Searching crystals that contain niobium for a target formation energy

Which of 11 crystals that contain niobium has a formation energy of -0.85 eV/atom, within 0.02 eV/atom? The formation energy is calculated for one candidate at a time, with PBE+D3(BJ) in the unnamed plane-wave code.

Candidates and their known mean atomic mass:

| candidate | structure | mean atomic mass (u) |
|---|---|---|
| Nb4Te3S5 | Cm | 76.23 |
| NbMoSe2S2 | Cm | 68.49 |
| Nb2Br5Cl3 | Cm | 69.17 |
| Nb2SeS3Br4 | Cm | 68.06 |
| ScNb2InSe4S4 | Cm | 65.81 |
| NbMoS4 | P-6m2 | 52.85 |
| TiNbSnS6 | Cm | 50.20 |
| Nb3VS8 | Pmm2 | 48.84 |
| Nb2TeS3 | Pmn2_1 | 68.27 |
| NbSn3Te8 | P-6m2 | 122.49 |
| NbSnSe2S2 | P3m1 | 72.28 |

The search relies on earlier results for crystals that contain niobium. In these, the formation energy is mostly higher where the mean atomic mass is higher.

Starting candidate: Nb3VS8, with -1.12 eV/atom. The value is too low, so the search moves to a higher mean atomic mass. Nb2SeS3Br4 has 68.06 u, and its result is -0.99 eV/atom. The result is below the target. Nb4Te3S5 has a higher mean atomic mass (76.23 u) and is tried next. It gives -0.91 eV/atom. Too low. So the next pick has a higher mean atomic mass. NbSn3Te8, with 122.49 u, gives -0.10 eV/atom. End of search. The mean atomic mass of the wanted crystal should be between 76.23 u and 122.49 u. That estimate rests on the results and on the search rule. No untried candidate falls in this range. The closest result came from Nb4Te3S5: -0.91 eV/atom. Total: four runs.